### Matching a wanted effective electron mass within a set of crystals of four elements

Among 16 crystals of four elements, one with an effective electron mass of 0.606 mₑ, within 0.050 mₑ, is sought. Calculations with PBE in ABINIT 10.8.3 are run one candidate at a time. We start from known values of the band gap. Earlier calculations give them for all candidates, as listed below.

| candidate | structure | band gap (eV) |
|---|---|---|
| Sr2PtSO6 | I4/m | 1.4 |
| AlGa2InSe6 | Cm | 0.5 |
| Al2GaIn5P8 | Amm2 | 1.0 |
| KAgPdBr4 | Pmmm | 0.8 |
| YAlGa2N4 | P2/m | 1.0 |
| Al3GaSb2P2 | P-4m2 | 0.8 |
| Al5GaIn2N8 | P3m1 | 0.9 |
| Sr2ZrHfO6 | Amm2 | 3.6 |
| ScAlCu2O4 | P-3m1 | 1.8 |
| VGaSi2O8 | I-4m2 | 1.3 |
| Sc2AlIn2N5 | Imm2 | 1.5 |
| AlBSbP | P3m1 | 0.7 |
| AlGaInN3 | Cm | 1.3 |
| Li4GeS3O | Cmc2_1 | 1.8 |
| Na2AlGaO4 | P-3m1 | 1.3 |
| CaSc2CO2 | I4/mmm | 0.6 |

Among crystals of four elements, a larger band gap mostly goes with a larger effective electron mass. This follows from earlier results and guides the search.

For AlBSbP, the first candidate, the calculated effective electron mass is 0.270 mₑ.

The value falls short of the target. YAlGa2N4, whose band gap is larger at 1.0 eV, is calculated next. It gives 0.151 mₑ.

This goes against the rule of thumb. YAlGa2N4 moved the result away from the target, so other factors besides the band gap matter. The search continues. Since the value is too low, we move to a larger band gap. The candidate is Sc2AlIn2N5 (1.5 eV), which gives 0.472 mₑ.

This is too low, so the next candidate has a larger band gap: ScAlCu2O4, with 1.8 eV. It gives 0.597 mₑ.

This crystal is the one we looked for. The search ends here.